To find out which biaxial strain in the (001) plane gives HfTi2NbO8 (Pmmm) a mean nearest-neighbour distance of 2.001 Å, within 0.001 Å, we carry out a series of r2SCAN calculations in GPAW. Calculations are available only at the following settings: -1, 0, +1 and +2 %.

The first run, at 0 %, gives 1.993 Å.

The value so far is too low. Since stretching a crystal usually moves its atoms apart, the next setting to try is +1 %, which gives 2.001 Å.

The result lies within the tolerance of the target value, so no further runs are needed.